Our aim was to identify, among 11 crystals of space group Cm, a crystal with a density of 4.98 g/cm³ to within 0.20 g/cm³. Each candidate's density was calculated in turn with PBEsol in VASP.

We started from the known mean atomic mass of all candidates, given in the table below.

| candidate | mean atomic mass (u) |
|---|---|
| Al5In3Sb4P2N2 | 66 |
| YGaBN3 | 35 |
| GeSnSeS | 76 |
| Zn3Cd2SeS4 | 63 |
| AlIn2AsP2 | 66 |
| Al3Ga2InSb6 | 89 |
| GeSnPb5C5 | 107 |
| Mg4Pb4SeS7 | 77 |
| In2BiSbSe2S2 | 98 |
| Ga3In4Sb4As3 | 99 |
| NbW2Si5Sn | 80 |

For crystals of space group Cm, previous results indicate that the density tends to be higher where the mean atomic mass is higher, and the choice of the next candidate followed this trend.

The first candidate was Zn3Cd2SeS4, whose density came out as 4.76 g/cm³. This is too low, so we turned next to a crystal with a higher mean atomic mass, namely Al5In3Sb4P2N2, whose mean atomic mass is 66 u. It gave 4.84 g/cm³. That matches the target of 4.98 g/cm³, and the search was complete.